**Searching crystals of space group Cmc2_1 for a given band gap**

Which of these 12 crystals of space group Cmc2_1 has a band gap of 5.0 eV, within 0.2 eV? We find out by calculating band gap for one candidate after another with WC in GPAW 26.7.0. Before any of this, the crystal structures were relaxed using r2SCAN. We already have the mean atomic mass for every candidate, listed below.

| candidate | mean atomic mass (u) |
|---|---|
| Cs2Te3 | 130 |
| Ge2N2O | 38 |
| Mg2CdSe2S | 59 |
| Cs2Se3 | 101 |
| Ga2InP3 | 58 |
| Cd3Se2S | 88 |
| Si2N2O | 20 |
| Cd3TeS2 | 88 |
| WAs2 | 111 |
| Mg3Hf2O7 | 45 |
| Mg3Se2S | 44 |
| Ti2N2O | 28 |

Here's a helpful pattern: among crystals of space group Cmc2_1, the mean atomic mass and the band gap tend to move in opposite directions. A higher mean atomic mass mostly means a smaller band gap.

1. First up is WAs2: 0.0 eV.
2. Since the result is below the target, we pick Si2N2O with its lower mean atomic mass of 20 u. That gives 5.1 eV.

So the search stops here: this crystal is the one, found after two runs.